The task: find which of 12 crystals that contain chromium reaches a maximum atomic spin moment of 3.19 μB, within 0.10 μB, calculating one candidate at a time with PBEsol in CP2K 2026.2.

The volume per atom of the candidates, taken from earlier calculations, is listed below.

<table>
<tr><th>candidate</th><th>volume per atom (Å³)</th></tr>
<tr><td>Cr2HF (P-4m2)</td><td>10.3</td></tr>
<tr><td>CrAuO2 (R-3m)</td><td>11.8</td></tr>
<tr><td>Cr3Ag2TeS6 (P-62m)</td><td>16.8</td></tr>
<tr><td>ZrCrAgTe4 (P2/m)</td><td>27.3</td></tr>
<tr><td>ZrCrAgS4 (P2/m)</td><td>19.6</td></tr>
<tr><td>CrCdTe2 (R3m)</td><td>32.3</td></tr>
<tr><td>NaCrO2 (R-3m)</td><td>10.2</td></tr>
<tr><td>Cr3Ag2TeSe6 (P-62m)</td><td>19.4</td></tr>
<tr><td>CrAgS2 (P-3m1)</td><td>16.6</td></tr>
<tr><td>HfTiCr2N2 (Pm)</td><td>11.4</td></tr>
<tr><td>CrAgO2 (R-3m)</td><td>11.8</td></tr>
<tr><td>ZrCrAgSe4 (P2/m)</td><td>22.5</td></tr>
</table>

The choice is guided by earlier results for crystals that contain chromium: where the volume per atom is larger, the maximum atomic spin moment is mostly larger as well.

For CrCdTe2, the first candidate, the maximum atomic spin moment is 4.32 μB. This is above the target. A candidate with a smaller volume per atom should help, and ZrCrAgTe4 has one, at 27.3 Å³. Its result is 3.57 μB. A straight line through the last two results puts the target at a volume per atom of about 24.8 Å³. Of the crystals left, ZrCrAgSe4 comes nearest (22.5 Å³), and it gives 3.32 μB. The last two results, joined by a straight line, suggest a volume per atom of about 20.0 Å³. Among the rest, ZrCrAgS4 (19.6 Å³) is nearest. It gives 3.12 μB. That meets the target of 3.19 μB, and the search stops after four runs.